### Search among crystals that contain zinc for a target density of states near the Fermi level

This report tracks a search among 8 crystals that contain zinc for a density of states near the Fermi level of 0.254 states/eV per atom within 0.030 states/eV per atom, using PW91 in GPAW 26.7.0, one candidate per run. Known volume per atom of the candidates, from earlier calculations:

| candidate | structure | volume per atom (Å³) |
|---|---|---|
| KZn2Ga2 | P4/nmm | 22.06 |
| LaZn | CsCl type | 26.53 |
| ScZn2Ni | Heusler | 14.77 |
| BaZn2Ga2 | P4/nmm | 22.64 |
| ZnCu | CsCl type | 13.03 |
| MnZn | CsCl type | 13.32 |
| YZn | CsCl type | 22.75 |
| ZnAg | CsCl type | 16.07 |

Earlier results for crystals that contain zinc show that those with a larger volume per atom mostly have a higher density of states near the Fermi level. This guides the choice.

1. The first candidate is MnZn, with a density of states near the Fermi level of 0.511 states/eV per atom.
2. Above target. The next candidate, ZnCu, has a smaller volume per atom of 13.03 Å³ and gives 0.251 states/eV per atom.

This crystal fits the target within tolerance, so the search stops here.